# A wanted minimum direct gap among crystals that contain germanium

Target: a minimum direct gap of 0.989 eV, within 0.070 eV. Candidates: 10 crystals that contain germanium. I calculate them one by one with LDA, in SIESTA. Earlier calculations give the mean nearest-neighbour distance of each candidate:

```
candidate            mean nearest-neighbour distance (Å)
Si2Ge (I4_1/amd)                                    2.36
GeO2 (Pa-3)                                         1.92
SiGeN2 (R3m)                                        1.81
SiGe5N8 (F-43m)                                     1.88
Li2ZnGeSe2S2 (Fmm2)                                 2.32
GeAs (C2/m)                                         2.47
ScGeBiTe4 (R3m)                                     2.93
SrGaGeH (P3m1)                                      2.10
LiGeBSe4 (I-4)                                      2.18
Sc4GeTe7 (P-3m1)                                    2.85
```

Earlier results for crystals that contain germanium show that those with a larger mean nearest-neighbour distance mostly have a smaller minimum direct gap. I use this to choose candidates. First candidate: GeAs. Result: 0.188 eV. That is below the target. Next is SrGaGeH, with a smaller mean nearest-neighbour distance of 2.10 Å. Result: 0.359 eV. Below target. The next choice is SiGeN2, with a smaller mean nearest-neighbour distance of 1.81 Å, giving 2.136 eV. A straight line through the last two results puts the target at a mean nearest-neighbour distance of about 2.00 Å. Of those left, GeO2 comes nearest, at 1.92 Å. It gives 1.015 eV. This crystal meets the target. Done after four runs.